## Finding the pressure at which Si5GeC6 (P3m1) reaches a set density

Task: set the pressure so that the density of Si5GeC6 (P3m1) is 3.822 g/cm³, within 0.005 g/cm³. Method: PET-MAD-S 1.6. Program: UPET 0.3.1. The choice of setting is limited to 0, 2, 4 and 6 GPa.

First run at 0 GPa. Result: 3.715 g/cm³. The value so far is too low. Since pressure raises the density, the next setting is 2 GPa. It gives 3.751 g/cm³. Drawing a straight line through the last two results points to about 5.9 GPa. The next run is at 6 GPa, the nearest possible. It gives 3.821 g/cm³. This lies within the tolerance. The search is complete after three runs.

All runs described above are given below, in order.

| pressure (GPa) | density (g/cm³) |
|---|---|
| 0 | 3.715 |
| 2 | 3.751 |
| 6 | 3.821 |